The aim was to identify which of 10 crystals of four elements had a refractive index of 2.293 within 0.040. Candidates were calculated one after the other with PBE in Quantum ESPRESSO 7.5.

Values of the minimum direct gap from earlier calculations were available for all candidates and are given below.

| candidate | structure | minimum direct gap (eV) |
|---|---|---|
| LiMg6GaO8 | P4/mmm | 2.93 |
| BeCdSi2P4 | I-4 | 1.45 |
| Li2HIO | Pnma | 4.37 |
| Cs2AgSbCl6 | Fm-3m | 2.36 |
| Sr2TiSnO6 | I4/m | 2.84 |
| RbKCd2F6 | Fm-3m | 3.06 |
| CaLiInF6 | P-31c | 5.53 |
| Ba2TiSnO6 | Fm-3m | 2.71 |
| Mg2SiSnN4 | I-4 | 2.35 |
| ZnBeCdS3 | P3m1 | 1.74 |

Among crystals of four elements, a larger minimum direct gap had mostly gone with a lower refractive index in earlier results, and this was used to select the next candidate.

We began with ZnBeCdS3, which gave 2.418.

As the result was too high, Mg2SiSnN4 followed, with a larger minimum direct gap of 2.35 eV. It gave 2.295.

This crystal was therefore identified as the one sought, and the search ended after two runs.